This section identifies which of 9 films that contain titanium reaches a density of states near the Fermi level of 0.640 states/eV per atom to within 0.010 states/eV per atom. Each candidate is calculated in turn with LDA in GPAW.

For each candidate, the mean nearest-neighbour distance from earlier calculations is given below.

| candidate | crystal structure | film | mean nearest-neighbour distance (Å) |
|---|---|---|---|
| Ti2TaSi2Ge(010) | – | 8 Å, Ta at the surface | 2.5112 |
| TiN(001) | rock salt | 4.2 Å | 2.0261 |
| TiO(10-10) | P-62m | 11.4 Å | 1.9880 |
| Ti2Ag(001) | I4/mmm | 5.9 Å | 2.8017 |
| TiTaAl4(010) | Amm2 | 5.8 Å | 2.7120 |
| TiTaSi2(100) | Cmmm | 10.5 Å | 2.5421 |
| TiSiGe(010) | Fdd2 | 10.7 Å | 2.5466 |
| TiWC2(10-10) | R-3m | 3.5 Å | 2.0234 |
| TiTaGe2(010) | Amm2 | 6.0 Å | 2.5793 |

Earlier results for films that contain titanium link a larger mean nearest-neighbour distance to a higher density of states near the Fermi level in most cases, and the candidates are chosen accordingly.

1. As the first candidate, TiWC2(10-10) has a density of states near the Fermi level of 0.554 states/eV per atom.
2. To raise the result, we select TiN(001), with a larger mean nearest-neighbour distance of 2.0261 Å. Its value is 0.537 states/eV per atom.
3. Against the rule of thumb, TiN(001) leads away from the target, indicating that the mean nearest-neighbour distance alone does not decide the result. We continue the search. Since the result falls short of the target, the next candidate has a larger mean nearest-neighbour distance. This is TiTaSi2(100) (2.5421 Å), which gives 0.641 states/eV per atom.

This matches the target of 0.640 states/eV per atom, so the search ends with this crystal.